**Selecting from crystals that contain tantalum by formation energy**

Sought: a crystal among 16 crystals that contain tantalum with a formation energy of -0.6613 eV/atom, to within 0.0400 eV/atom. Calculations use PET-OMat-S in UPET, one candidate after another. From earlier calculations, the mean nearest-neighbour distance of every candidate is already known.

```
candidate,structure,mean nearest-neighbour distance (Å)
HfTa2Nb2N5,R-3m,2.211
TaSbS2,P-6m2,2.565
Ta4N5,I4/m,2.123
ZrTaSiC,R3m,2.350
Ta2Mo2Si7Ge,Imm2,2.662
TaNbPt6,P4/mmm,2.818
TiTaNb2Co8,R3m,2.489
TiTa3B4,Pm-3m,2.289
Zr5TaC4,P3m1,2.251
TaVRu2,P4/mmm,2.626
Ta3Ge,Cu3Au type,2.907
Ta2NbWMo2C3N3,Cm,2.174
Ta2Nb4C3,C2/m,2.195
Hf2TaC3,Immm,2.276
Ta2InMo,Heusler,2.871
Ta3Co7W3,R3m,2.509
```

Earlier results for crystals that contain tantalum link mean nearest-neighbour distance and formation energy: where the mean nearest-neighbour distance is larger, the formation energy is mostly higher. This rule guides the search.

The search starts with ZrTaSiC, which gives -0.5869 eV/atom. Too high, so the search moves to a smaller mean nearest-neighbour distance. TiTa3B4, at 2.289 Å, gives -0.6254 eV/atom. It is therefore the crystal that was sought, and no further candidates need checking.